The question is at which biaxial strain in the (100) plane the volume per atom of InGe2SbTe5 (Cm) reaches 35.842 Å³, within 0.100 Å³. We answer it with PBE calculations in CP2K. Keep in mind that calculations are possible at 0, +1.5, +3 and +4.5 % and at no other settings.

We begin with 0 %, which yields 32.922 Å³. Known from physics: stretching a crystal usually gives it more volume. With the current value too low, the search moves to +3 % and obtains 34.782 Å³. A straight line through the two latest points gives about +4.7 %. We run the nearest available setting, +4.5 %, and get 35.855 Å³. This lies within the tolerance around the target of 35.842 Å³, so the search ends after three runs.